Hf5Se4S6 (P3m1): tuning the volume per atom through the biaxial strain in the (0001) plane

The question is this. At which biaxial strain in the (0001) plane does the volume per atom of Hf5Se4S6 (P3m1) reach 22.544 Å³, within 0.060 Å³? Calculations with SevenNet-0+D3(BJ) in SevenNet will answer it. Only the settings -2, -1, 0, +1 and +2 % can be computed. Values between them are not available.

At -2 %, the starting point, the value is 21.692 Å³. The current value is too low. We recall that stretching a crystal usually gives it more volume. This points to 0 % as the next setting, and the calculation gives 22.280 Å³. Drawing a straight line through the last two points, we expect the target near +0.9 %. The run at +1 %, the nearest setting, gives 22.581 Å³. That value falls within the tolerance, and the search stops here.

For reference, the runs are listed below in the order in which they were made.

| strain (%) | volume per atom (Å³) |
|---|---|
| -2 | 21.692 |
| 0 | 22.280 |
| 1 | 22.581 |